We want to find the pressure at which BaSe (rock salt) has a lattice parameter a of 6.4535 Å, to within 0.0200 Å. The calculations use PET-OMAD-S in UPET. Keep in mind that the runs are limited to 0, 2, 4 and 8 GPa.

Our first calculation is at 8 GPa, and it gives 6.2464 Å. We are too low at the moment. Recall that pressure usually shortens the lattice parameters. Following that, we try 2 GPa next, which gives 6.4586 Å. This is within the tolerance, and no further runs are needed. An interpolation between the runs puts the exact 6.4535 Å at about 2.14 GPa.